Adjusting strain along [001] under uniaxial stress to reach a target density for Fe (bcc)

PET-OMat-S calculations in UPET 0.3.1 are used to find the strain along [001] under uniaxial stress at which Fe (bcc) has a density of 8.19 g/cm³, to within 0.01 g/cm³. Only the settings -2.4, -1.2, 0, +1.2 and +2.4 % are open for runs.

At 0 % the calculation gives 8.14 g/cm³. The last result is too low, and stretching a crystal usually lowers its density. The next run therefore uses -2.4 % and gives 8.23 g/cm³. The last two points put the target near -1.3 % on a straight line. Run at -1.2 %, the nearest available, gives 8.19 g/cm³. That lies close enough to the target of 8.19 g/cm³, and the search stops here after three runs.